Among 9 crystals that contain boron, I looked for a volume per atom of 18.04 Å³ to within 0.30 Å³, calculating one candidate at a time with rev-vdW-DF2 in VASP. For every candidate, the mean atomic mass is already known:

```
candidate	structure	mean atomic mass (u)
Al5BN6	P-62m	19.15
B2SbN3	Fmm2	30.90
B2Te3	R-3c	80.88
GaBSbN	Pmm2	54.08
YAl2BN4	P3m1	26.21
Al2B4SbN5	Amm2	24.08
B2SbP3	Cmcm	39.38
FeBN2	P-6m2	23.67
InBSbN	Pmm2	65.35
```

Earlier results for crystals that contain boron show that those with a higher mean atomic mass mostly have a larger volume per atom, and I used this to guide my choice. I started with Al2B4SbN5, which gives 12.60 Å³. The value is too low, so the next candidate has a higher mean atomic mass: B2SbP3, at 39.38 u, giving 18.15 Å³. This crystal fits the target of 18.04 Å³, and I stopped there after two runs.